Which of these 10 crystals that contain lanthanum reaches a band gap of 1.863 eV, within 0.200 eV? We find out by running PW91 in SIESTA 5.4.2 on one candidate after another. The structures used here had already been relaxed with PBEsol.

The mean atomic mass is already known for every candidate, as listed below.

```
candidate    structure  mean atomic mass (u)
La4Mn3NiSi4       Pmm2                    74
LaYO3             P3m1                    55
LaYO3           P2_1/m                    55
La3ReO8           Cmcm                    61
LaInPt4          F-43m                   172
Ba2LaTaO6       P4/mmm                    69
BaLaAl2Si2        P6mm                    64
LaAlO3          P2_1/m                    43
Li3LaMn2        P6/mmm                    45
Ba2LaTaO6         C2/m                    69
```

We can use a trend from earlier results. For crystals that contain lanthanum, the band gap is mostly smaller where the mean atomic mass is higher. We begin with BaLaAl2Si2, which gives 0.000 eV. Too low, so we move to a lower mean atomic mass and try LaAlO3 (43 u), which gives 4.514 eV. Since the result is above the target, we pick La3ReO8, with a higher mean atomic mass of 61 u. Result: 1.872 eV. Close enough to 1.863 eV. This crystal is the one we were after.